### A search of crystals of space group P3m1 for a given density

The target is a density of 5.53 g/cm³, within 0.20 g/cm³, among 14 crystals of space group P3m1. Calculations with PBEsol in the unnamed plane-wave code were done for one candidate at a time. Below is a table of the candidates with their mean atomic mass, which is already known.

```
candidate  mean atomic mass (u)
GaSbN2                     54.9
Ta3NbCr8                   87.6
InAlSb2                    96.3
Zn3TeS2                    64.6
TiTaSi                     85.6
Al6SbAs5                   54.9
Ga2InAs3                   79.8
NbSi3C4                    28.2
NiCuAg                     76.7
Cu6TeSeS4                  59.7
Sc4InBN6                   32.5
In3BN4                     51.4
AlInAsP                    61.9
Si3Sn4Pb9                 151.5
```

Among crystals of space group P3m1, previous results show that the density is mostly higher where the mean atomic mass is higher, so the choice was guided by the mean atomic mass. First, Zn3TeS2 was calculated, and the result is 4.89 g/cm³. The value is below the target, so the next candidate has a higher mean atomic mass. This is Ga2InAs3 (79.8 u), which gives 5.41 g/cm³. This is within the tolerance, so this crystal is the one that was being looked for.